The aim is to find the share of O replaced by S that brings the maximum zone-centre vibration frequency of Li4GeO4 (Cmcm) to 709.19 cm⁻¹, within 4.00 cm⁻¹. We answer this with PBE in VASP 6.6.1. The available settings are limited to 0, 12.5, 50, 75 and 100 %.

We start at 75 % and obtain 599.85 cm⁻¹.

The result lies below the target, so we probe 12.5 % to see which way the value moves. This run gives 707.77 cm⁻¹.

This meets the target: at 12.5 %, the value is 707.77 cm⁻¹, after two runs in total.